### Finding the thickness of a film with (11-20) faces that gives MgHf (WC type) a chosen density of states near the Fermi level

At what thickness of a film with (11-20) faces does the density of states near the Fermi level of MgHf (WC type) come to 1.34 states/eV per atom, give or take 0.01 states/eV per atom? This search answers the question with PBE calculations run in Quantum ESPRESSO. Runs are available at 4.6, 6.1, 7.6 and 9.1 Å and at no other settings.

The first run, at 4.6 Å, gives 1.37 states/eV per atom.

With the first run at a limit of the range and its value too high, the remaining choices all lie on one side. The run at 7.6 Å yields 1.06 states/eV per atom.

With the target between the values at 4.6 Å and 7.6 Å, the next setting is 6.1 Å, inside that range, and it yields 1.34 states/eV per atom.

The run at 6.1 Å gives 1.34 states/eV per atom, which meets the target of 1.34 states/eV per atom. The search took three runs.